The task: find the biaxial strain in its plane at which GeSe (single layer) has a band gap of 0.76 eV, within 0.01 eV. We calculate with PBEsol in VASP 6.6.1. The answer has to come from a fixed set of settings, because runs are possible only at -0.8, 0, +0.8 and +1.6 %.

We start with 0 % and obtain 0.88 eV. The result is above the target. To find the direction, we run at -0.8 % as well, and obtain 0.76 eV. This is within the tolerance, so the search stops here.